**Matching a wanted volume per atom within crystals that contain oxygen**

The goal is a crystal with a volume per atom of 7.7 Å³. A deviation of up to 0.3 Å³ is accepted. There are 12 crystals that contain oxygen to choose from. We calculate them one by one with r2SCAN+D3(BJ)+SOC in the unnamed code. The known mean atomic mass of the candidates is as follows.

| candidate | mean atomic mass (u) |
|---|---|
| ZnO (zinc blende) | 40.7 |
| CsOs2O6 (Fd-3m) | 67.7 |
| Ca2LaTaO6 (C2/m) | 49.6 |
| GeO2 (P4_2/mnm) | 34.9 |
| HfO2 (P4_2/mnm) | 70.2 |
| Ba2LaTaO6 (C2/m) | 69.1 |
| ZrHfO4 (P-4m2) | 55.6 |
| SnO2 (P4_2/mnm) | 50.2 |
| Bi2SO2 (Pnnm) | 96.4 |
| Ba2SrO3 (Cmcm) | 68.4 |
| TiO2 (P4_2/mnm) | 26.6 |
| SiO2 (P4_2/mnm) | 20.0 |

In earlier results for crystals that contain oxygen, the mean atomic mass and the volume per atom mostly rise together. A higher mean atomic mass thus points to a larger volume per atom. This guides the choice.

The search begins with Ba2SrO3, which gives a volume per atom of 19.1 Å³.

Too high. The next candidate should have a lower mean atomic mass. SiO2, at 20.0 u, gives 7.7 Å³.

This is the crystal that was sought.